Locating the biaxial strain in the (001) plane at which Cu2AuSn3 (Cm) reaches a set mean nearest-neighbour distance

The question for Cu2AuSn3 (Cm) is which biaxial strain in the (001) plane gives a mean nearest-neighbour distance of 2.5911 Å within 0.0010 Å. Runs with r2SCAN+D3(BJ) in the unnamed plane-wave code settle it. Calculations can be done at -1.5, -0.75, 0, +0.75 and +1.5 % only, which sets the resolution of the answer.

The search begins at 0 %, which gives 2.5968 Å.

So far the result is too high. It is known that stretching a crystal usually moves its atoms apart. This points to -0.75 % as the next setting, which yields 2.5915 Å.

This is within the tolerance, so the search stops here.